We look for the thickness of a film with (110) faces that brings the minimum direct gap of AlP (zinc blende) to 1.942 eV (tolerance 0.006 eV), using r2SCAN in VASP. All structures were relaxed with PBEsol before these calculations. Runs are possible only at 3.9, 7.7, 11.6 and 15.5 Å.

At 3.9 Å, the first result is 2.816 eV. The first run uses the setting at one end of the range and gives a value that is too high. Only settings on one side remain, so 7.7 Å comes next. It gives 2.087 eV. The change points the right way but falls short. We continue to 15.5 Å and get 1.944 eV. With this result inside the tolerance, the search ends. It takes three runs in all.

All runs described above appear here in the order of their execution.

| thickness (Å) | minimum direct gap (eV) |
|---|---|
| 3.9 | 2.816 |
| 7.7 | 2.087 |
| 15.5 | 1.944 |